Control of band gap in LiTaO3 (R3c) by biaxial strain in the (0001) plane

We seek the biaxial strain in the (0001) plane for which the calculated band gap of LiTaO3 (R3c) equals 3.869 eV within 0.005 eV. All runs use PBE in CP2K. All calculations used structures previously relaxed with PBEsol. Only the settings -4.5, -3, -1.5 and 0 % can be computed.

Starting at -4.5 %, the calculation gives 3.911 eV.

An extreme setting was used first, and the value it produced is above the target. Because no setting lies further out, the search proceeds inward to -1.5 %, which gives 3.867 eV.

This is within the tolerance, so the search ends.

By interpolation, 3.869 eV itself corresponds to about -1.64 %.